At which pressure does the band gap of Ge (diamond) come to 0.182 eV, within 0.020 eV? This is determined below with PBEsol in VASP. The settings considered here are restricted to 0, 2, 4 and 8 GPa.

Starting at 0 GPa, the calculation gives 0.000 eV.
The first calculation used the setting at one end of the range and gave a value below the target. The search was accordingly restricted to the remaining side, where 4 GPa yielded 0.263 eV.
A straight line through the last two runs reaches the target at about 2.8 GPa. The nearest available setting, 2 GPa, gives 0.178 eV.
The result is therefore sufficiently close to the target of 0.182 eV, and no further runs were needed.